A series of r2SCAN calculations with VASP 6.6.1 was used to identify the biaxial strain in the (0001) plane at which the volume per atom of Ge4SnTe2S3 (R3m) comes to 24.899 Å³, within 0.010 Å³. Calculations are available only at the following settings: 0, +0.8, +1.6 and +2.4 %.

We began at 0 %, which yields 24.728 Å³. Because stretching a crystal usually gives it more volume, a value that is too low indicates on which side the target lies. The next run was therefore made at +0.8 % and yielded 24.802 Å³.

From a linear estimate based on the last two runs, the target should be reached near +1.85 %. The run at +1.6 %, the nearest available setting, gives 24.897 Å³. With the target of 24.899 Å³ reproduced within the tolerance, the search is complete.